The task is to find, among 14 crystals that contain tellurium, one with an effective hole mass of 0.133 mₑ (within 0.010 mₑ). Candidates are calculated one by one using GLLB-SC in GPAW. The structures come from an earlier relaxation with PBEsol.

Earlier calculations give the minimum direct gap for each candidate:

\begin{tabular}{lrr}
\hline
candidate & structure & minimum direct gap (eV) \\
\hline
MgZn5Te2S4 & P3m1 & 0.9 \\
Zn3CdHgTe5 & Cm & 1.2 \\
CdTe & zinc blende & 1.5 \\
Cd6TeSeS4 & R3 & 1.8 \\
Zn2HgTe3 & P3m1 & 0.8 \\
Zn3Te2Se & I-4m2 & 1.9 \\
ZnCdTe2 & R3m & 1.4 \\
Ge4Te3S & Pm & 0.5 \\
ZnTe & P6\_3mc & 2.1 \\
MgZnTe2 & P6\_3mc & 2.3 \\
MgCdTe2 & P3m1 & 2.4 \\
Zn5PbTe5Se & P3m1 & 0.8 \\
Zn2Be2Te2SeS & P3m1 & 2.2 \\
MgPb3Te2Se2 & P3m1 & 1.9 \\
\hline
\end{tabular}

Among crystals that contain tellurium, a larger minimum direct gap has mostly gone with a larger effective hole mass in earlier results. That guides the choice here.

The search opens with Zn2Be2Te2SeS, whose effective hole mass is 0.326 mₑ. That is above the target. A crystal with a smaller minimum direct gap should help, so Cd6TeSeS4 (1.8 eV) is next, giving 0.376 mₑ. The rule of thumb fails for Cd6TeSeS4, whose result moved away from the target. The minimum direct gap is clearly not the whole story. Since the result is too high, we turn to Zn3CdHgTe5, which has a smaller minimum direct gap (1.2 eV). It gives 0.172 mₑ. By a linear estimate, the target needs a minimum direct gap of about 1.1 eV. Among the remaining crystals, MgZn5Te2S4 is closest at 0.9 eV. Its result is 0.437 mₑ. With MgZn5Te2S4 the result moved further from the target, so the minimum direct gap is only a rough guide. We continue. Since the result is too high, we turn to Ge4Te3S, which has a smaller minimum direct gap (0.5 eV). It gives 0.069 mₑ. The result is too low. We move to Zn2HgTe3, whose minimum direct gap is larger at 0.8 eV, and get 0.137 mₑ. This is the crystal we were looking for, so the search stops here.